There are 12 films that contain sulfur to choose from. The aim is an electron affinity of 4.65 eV, within 0.07 eV. Candidates are calculated one after the other with PBE in Quantum ESPRESSO. The table below gives the band gap for each candidate. These values come from earlier calculations.

| candidate | crystal structure | film | band gap (eV) |
|---|---|---|---|
| Na2Bi2TeS3(010) | Cm | 4.2 Å | 2.1 |
| Zn4CdTe2S3(11-20) | R3m | 6.2 Å | 1.9 |
| Pb5SeS4(100) | C2/m | 18.5 Å | 0.7 |
| PbSO3(010) | P2_1/m | 5.4 Å | 3.3 |
| Cd3Se2S(110) | – | 13 Å, S at the surface | 1.1 |
| CdS(110) | zinc blende | 16.7 Å | 1.4 |
| K6Au6Ge3Se8S4(010) | – | 10 Å, S at the surface | 1.5 |
| Zn5TeS4(100) | I-4m2 | 7.9 Å | 1.4 |
| Ba2S3(110) | I4_1md | 8.6 Å | 2.2 |
| LiNbS3(11-20) | R3c | 12.6 Å | 0.9 |
| SnS(010) | Pnma | 8.1 Å | 1.1 |
| CuSbS2(010) | Pnma | 7.7 Å | 0.7 |

We use a rule from earlier results for films that contain sulfur. In these crystals, the electron affinity mostly falls as the band gap rises. So a larger band gap points to a smaller electron affinity. LiNbS3(11-20) is the first candidate. It gives an electron affinity of 5.16 eV. This result is too high. A crystal with a larger band gap is tried next. That is CdS(110), with a band gap of 1.4 eV. It gives 4.62 eV. The value meets the target of 4.65 eV. The search ends with this crystal.